Crystals that contain hafnium screened for density

The question is which of 12 crystals that contain hafnium has a density of 9.616 g/cm³, within 0.300 g/cm³. I calculated the density for one candidate at a time, with r2SCAN in the unnamed code. This table lists the known mean atomic mass of every candidate.

```
candidate   structure  mean atomic mass (u)
Hf2InPt2Sb      I-42d                 164.0
HfTi4N4          I4/m                  47.3
ZrHf2C3         P-3m1                  80.7
HfVW2Si4           Pm                  88.7
Hf2GeSn           R3m                 137.1
Zr2HfAlN         Cmcm                  80.4
ZrHfSi2O8          Cm                  37.8
Hf2Pb2N3F3       Pmmm                  87.0
HfSi4C5           I-4                  35.1
Sr2ZrHfO6      P4/mmm                  54.1
ZrHfNb2N4        Pmm2                  63.9
HfWSi            I4mm                 130.1
```

For crystals that contain hafnium, earlier results link the two properties. Those with a higher mean atomic mass mostly have a higher density. I picked candidates on that basis.

Hf2InPt2Sb came first. Its density is 12.764 g/cm³. The result is above the target. I moved to a crystal with a lower mean atomic mass, HfWSi with 130.1 u. It comes out at 12.960 g/cm³. With HfWSi, the rule of thumb failed. Other factors besides mean atomic mass matter here. A lower mean atomic mass is sought because the last value is too high. The candidate ZrHf2C3 (80.7 u) is taken and gives 10.566 g/cm³. The linear estimate from the last two results points to a mean atomic mass near 61.1 u. The closest remaining candidate is ZrHfNb2N4, with 63.9 u. Its result is 9.477 g/cm³. So this is the crystal that meets 9.616 g/cm³.